Finding the pressure that gives AlGa5N6 (Cm) the wanted volume per atom

Our question is this: which pressure brings the volume per atom of AlGa5N6 (Cm) to 10.80 Å³, to within 0.02 Å³? To find out, we run calculations with PET-MAD-S 1.6 in UPET 0.3.1. The available settings are 0, 2.5, 5 and 7.5 GPa, and runs can only be done at these values.

The first run, at 0 GPa, gives 11.21 Å³. So far the value is too high. Here some physics helps: pressure lowers the volume per atom. Following that, we try 2.5 GPa and get 11.07 Å³. With a straight line through the two latest results, we expect the target near 7.3 GPa. The nearest setting we have is 7.5 GPa, and there we get 10.81 Å³. Good, that lies within the tolerance of the target value. The search ends here.